We look for the biaxial strain in the (0001) plane at which Zn3TeSeS (P3m1) has a density of 5.006 g/cm³ (to within 0.010 g/cm³), using PBE in VASP 6.6.1. Runs can be performed at -1.5, -0.75, 0, +0.75 and +1.5 %, but not at any intermediate setting.

The first calculation, at 0 %, yields 4.947 g/cm³. The value we have is too low, and stretching a crystal usually lowers its density. This places the next run at -0.75 %, which returns 5.000 g/cm³. This matches the target of 5.006 g/cm³ within the tolerance, so the search ends.